## WS2 (P6_3/mmc): finding the number of layers that gives a chosen ionisation energy

Which number of layers brings the ionisation energy of WS2 (P6_3/mmc) to 5.573 eV, within 0.030 eV? Calculations with rev-vdW-DF2, carried out in VASP 6.6.1, settle this. Runs are possible at 1, 2, 3 and 4 layers and at no other setting.

We begin at 4 layers. The result is 5.381 eV.

The opening run sat at one end of the range of settings. Its value is too low. This leaves only the settings on one side. The search continues with 2 layers, which yields 5.553 eV. The result falls within the tolerance around the target. The search is complete after two runs.